Calculations with PBEsol, performed in the unnamed plane-wave code, are used to find the strain along [11-20] under uniaxial stress at which ZnGeO3 (R3c) has a density of 6.490 g/cm³, allowing a deviation of 0.005 g/cm³. Calculations are available only at the settings -2, -1, 0, +1 and +2 %.

The search begins at 0 %, where the result is 6.466 g/cm³. The value so far is too low. Since stretching a crystal usually lowers its density, the next run used -1 %, which gave 6.491 g/cm³.

This is close enough to the target of 6.490 g/cm³, and the search stops. An interpolation between the calculated points places the exact value of 6.490 g/cm³ at roughly -0.96 %.